**A screen of crystals that contain tungsten by Young's modulus**

We looked among 8 crystals that contain tungsten for one whose Young's modulus came to 237 GPa, within 7 GPa, calculating one candidate after another with PET-MAD-S 1.6 in UPET.

For each candidate, the volume per atom was known from previous calculations. These values are collected in the following table.

```
candidate	volume per atom (Å³)
W2MoSi6 (Fmmm)	13.308
Ta2W3CN4 (Cm)	10.474
NbW3CN3 (P3m1)	10.469
K2ZrWS6 (P4/mmm)	23.303
NbWSi2Ge2 (P4mm)	14.721
TiWCN (R3m)	10.086
TaWMo4P6 (Pmm2)	14.665
Ta2NbAl12W (Pmmm)	15.441
```

The choice of candidates drew on a pattern seen earlier in crystals that contain tungsten: where the volume per atom was larger, the Young's modulus was mostly lower.

NbW3CN3 was calculated first. Its Young's modulus came to 360 GPa.

Too high, and the search moved to a larger volume per atom, choosing Ta2NbAl12W (15.441 Å³), which gave 240 GPa.

The match was close enough to 237 GPa, and the search among the crystals ended with this one.